## Density of Te4Se5 (P1) as a function of biaxial strain in the (100) plane

We search for the biaxial strain in the (100) plane that brings the density of Te4Se5 (P1) to 6.160 g/cm³. The tolerance is 0.009 g/cm³. All runs use PBEsol in GPAW. The runs are limited to -1.5, -0.75, 0, +0.75 and +1.5 %.

At 0 %, the first run yields 6.117 g/cm³. So far the result is too low. Since stretching a crystal usually lowers its density, the next run uses −1.5 %. The result is 6.202 g/cm³. The last two runs, joined by a straight line, hit the target near −0.76 %. The closest available setting is −0.75 %, which gives 6.161 g/cm³. The result lies within the tolerance. No further runs are needed.

The table below lists all runs in the order they were made.

```
strain (%)  density (g/cm³)
0                     6.117
−1.5                  6.202
−0.75                 6.161
```